Using PBE+D3(BJ) in CP2K, we will calculate the minimum direct gap of 8 films that contain antimony one by one until we find one at 0.9 eV, allowing a deviation of 0.1 eV.

The table below collects the mean nearest-neighbour distance for all candidates, known from earlier calculations.

| candidate | crystal structure | film | mean nearest-neighbour distance (Å) |
|---|---|---|---|
| In5SbAs2P2(100) | Imm2 | 6.6 Å | 2.62 |
| Al4SbAs3(10-10) | – | 14 Å, Sb at the surface | 2.47 |
| AlGaInSb3(11-20) | P3m1 | 4.4 Å | 2.68 |
| GaAlSb2(11-20) | R3m | 8.8 Å | 2.66 |
| BiSb3Te4Se2(010) | Cm | 4.2 Å | 2.74 |
| SrCd2SbP(11-20) | – | 9 Å, P at the surface | 2.79 |
| SrCd2Sb2(11-20) | – | 9 Å, Sb at the surface | 2.96 |
| SrCd2SbAs(11-20) | – | 9 Å, As at the surface | 2.85 |

What do earlier results for films that contain antimony tell us? Mostly, a larger mean nearest-neighbour distance goes together with a smaller minimum direct gap, and we will let this guide the choice. To start, we calculate SrCd2SbAs(11-20) and obtain 0.4 eV. This is too low, so a crystal with a smaller mean nearest-neighbour distance is taken next: GaAlSb2(11-20), with 2.66 Å. It gives 1.0 eV. This crystal matches the target, which ends the search after two runs.